## Controlling the band gap of Al2CdSe4 (I-4) with the biaxial strain in the (001) plane: a worked exercise

The task is to find the biaxial strain in the (001) plane that brings the band gap of Al2CdSe4 (I-4) to 3.59 eV, within 0.01 eV. Each run is a calculation with PBE0@PBE in GPAW 26.7.0. The geometries used here come from an earlier relaxation with PBEsol. Runs are possible only at the settings 0, +0.8, +1.6 and +2.4 %.

Start with a run at 0 %. This gives 3.68 eV. The first setting lies at the end of the range. Its value is too high. So the search continues on the one side that is left, with +0.8 %. This gives 3.66 eV. The direction is correct. The step was too small, so we try +2.4 %. This gives 3.59 eV. This is within the tolerance. The search ends here.